Selection among films that contain indium by minimum direct gap

Among 14 films that contain indium, one with a minimum direct gap of 0.693 eV, within 0.040 eV, was searched for by calculating candidates one by one with WC in SIESTA.

As a starting point, the following table gives the mean nearest-neighbour distance of each candidate from earlier calculations.

| candidate | crystal structure | film | mean nearest-neighbour distance (Å) |
|---|---|---|---|
| InBP2(11-20) | R3m | 3.7 Å | 2.06 |
| In2O3(0001) | R-3c | 9.7 Å | 2.10 |
| InBi(110) | zinc blende | 9.7 Å | 2.92 |
| AgInTe2(11-20) | R3m | 9.3 Å | 2.76 |
| GaIn2P3(100) | I-4m2 | 4.0 Å | 2.42 |
| ScAlInN3(100) | – | 10 Å, Sc at the surface | 1.97 |
| AlInAs2(11-20) | R3m | 6.3 Å | 2.51 |
| GaInAsP(11-20) | R3m | 8.1 Å | 2.45 |
| In3As2N(100) | Imm2 | 6.0 Å | 2.32 |
| In2SbAs(11-20) | R3m | 4.4 Å | 2.67 |
| In2PN(11-20) | P3m1 | 5.8 Å | 2.24 |
| AlIn2N3(100) | – | 10 Å, In at the surface | 1.98 |
| AlInSbN3(100) | – | 10 Å, Sb at the surface | 1.98 |
| CuInS2(110) | I-42d | 7.9 Å | 2.31 |

Earlier results for films that contain indium show that those with a larger mean nearest-neighbour distance mostly have a smaller minimum direct gap, and this trend guided the choice of candidates.

We began with In2SbAs(11-20), whose minimum direct gap comes out as 1.600 eV. With the value above the target, we turned to InBi(110), whose mean nearest-neighbour distance is larger at 2.92 Å, giving 0.252 eV. From the last two results, a straight line meets the target at a mean nearest-neighbour distance of roughly 2.84 Å. Among those left, AgInTe2(11-20) is nearest with 2.76 Å, and its result is 0.698 eV. Since its value matches the target of 0.693 eV within the tolerance, this crystal is the one that was looked for.